Strain along [111] under uniaxial stress as a handle on the density of GePb (zinc blende)

The goal is a density of 7.27 g/cm³, within 0.01 g/cm³, for GePb (zinc blende). The setting to adjust is the strain along [111] under uniaxial stress, and each run uses r2SCAN+rVV10 in VASP. Runs can only be set up at the following settings: -1.6, -0.8, 0, +0.8 and +1.6 %.

We start at -1.6 % and obtain 7.38 g/cm³.

So far the result is too high, and it is known that stretching a crystal usually lowers its density. The search therefore continues with 0 % and obtains 7.31 g/cm³.

Taking a straight line through the last two points, the target falls at about +0.91 %. Running at the nearest setting, +0.8 %, gives 7.28 g/cm³.

The target of 7.27 g/cm³ is now met within the tolerance, and the search is complete.